Selection of sheets that contain tellurium by band gap

Starting from 13 sheets that contain tellurium, candidates were calculated one by one with HSE06+D3 in VASP to find one with a band gap of 1.33 eV, within 0.03 eV. The mean nearest-neighbour distance of each candidate was known from earlier calculations and is listed below.

```
candidate          form  mean nearest-neighbour distance (Å)
SiSbTe3        2 layers                               2.5832
SiBiTe3        2 layers                               2.5987
Sn4TeS7        2 layers                               2.5896
ScSiTe3    single layer                               2.5529
GeSbTe3    single layer                               2.6484
As2Te2S        3 layers                               2.7332
In2TeSe        2 layers                               2.7386
SiTe2      single layer                               2.5086
Bi2Te3         2 layers                               3.0828
Sb2Te2Se   single layer                               2.9026
InSiTe3        3 layers                               2.5611
InGeTe3    single layer                               2.6257
YSiTe3         2 layers                               2.5877
```

Earlier results for sheets that contain tellurium showed that those with a larger mean nearest-neighbour distance mostly had a smaller band gap. This guided the choice of candidates.

The search began with InSiTe3, whose band gap came out as 1.18 eV. Since the value was too low, SiTe2 was calculated next, as its mean nearest-neighbour distance of 2.5086 Å was smaller. The result was 2.21 eV. The straight line through the two latest results met the target at a mean nearest-neighbour distance of about 2.5535 Å, and ScSiTe3, at 2.5529 Å, was the nearest candidate left. It gave 1.33 eV. This crystal satisfied the target within the tolerance, and no further candidates were checked.